### Which biaxial strain in the (001) plane gives Sc2SiGeO7 (Cm) the wanted band gap

Target: a band gap of 4.540 eV, within 0.010 eV, for Sc2SiGeO7 (Cm). Setting varied: biaxial strain in the (001) plane. Method: PBEsol in GPAW. Only the settings -3, -1.5, 0, +1.5 and +3 % can be computed.

Run one, at 0 %: 4.463 eV. The value lies below the target. With one point the direction is unknown, so a second run follows at +3 %, giving 4.310 eV. A straight line through the two latest results meets the target near −1.5 %, so the next run uses −1.5 % and gives 4.540 eV. The result lies close enough to 4.540 eV, within the tolerance, and the search is complete.